# Finding a crystal with a given elastic constant C11 among crystals of space group I-42m

The aim is to find, among 15 crystals of space group I-42m, one with an elastic constant C11 of 35.6 GPa, within a tolerance of 5.0 GPa. The calculations use SevenNet-0 in SevenNet 0.13.0 and are done one candidate at a time. We already have the mean nearest-neighbour distance of every candidate from earlier calculations. These values are:

```
candidate   mean nearest-neighbour distance (Å)
Ag2HgSiTe4                                2.667
Na2CaSiO4                                 1.909
ZrHf2TiS8                                 2.478
Li2HgSiTe4                                2.634
ZnCu2PbS4                                 2.362
Zn2GaAgS4                                 2.356
ZnAg2PbS4                                 2.442
Mg2GaAgS4                                 2.385
Zn2InAgS4                                 2.417
ZrZnCu2Se4                                2.472
Ag2HgGeSe4                                2.529
Zr3HfS8                                   2.576
Li2CdSnS4                                 2.453
Au2HgSiTe4                                2.677
HfZnCu2S4                                 2.343
```

Among crystals of space group I-42m, a larger mean nearest-neighbour distance has mostly gone with a lower elastic constant C11 in earlier results. We use this to pick the next candidate.

The search begins with ZnCu2PbS4, and the result is 77.8 GPa.

Since the result exceeds the target, the next choice is Ag2HgGeSe4, whose mean nearest-neighbour distance of 2.529 Å is larger. It yields 51.3 GPa.

A straight line through the two latest results meets the target at a mean nearest-neighbour distance of about 2.628 Å, so the next candidate is Li2HgSiTe4, at 2.634 Å. It yields 36.5 GPa.

This crystal meets the target of 35.6 GPa, and the search stops after three runs.